Determination of the biaxial strain in the (0001) plane at which GeSn2Te2Se (P-3m1) attains a prescribed mean nearest-neighbour distance

It is asked at which biaxial strain in the (0001) plane the mean nearest-neighbour distance of GeSn2Te2Se (P-3m1) reaches 2.954 Å, within 0.001 Å. The question is answered by calculations with PBEsol in GPAW. The settings open to calculation are restricted to -1.6, -0.8, 0, +0.8 and +1.6 %.

At 0 %, the first run yields 2.970 Å. Because the current result is too high and stretching a crystal usually moves its atoms apart, the search proceeds to -0.8 %. The value found there is 2.962 Å.

A linear estimate from the last two runs places the target at about -1.60 %. The run is therefore made at -1.6 %, the nearest available setting, and yields 2.954 Å. Since this falls within the tolerance, the search is complete, three runs having been made.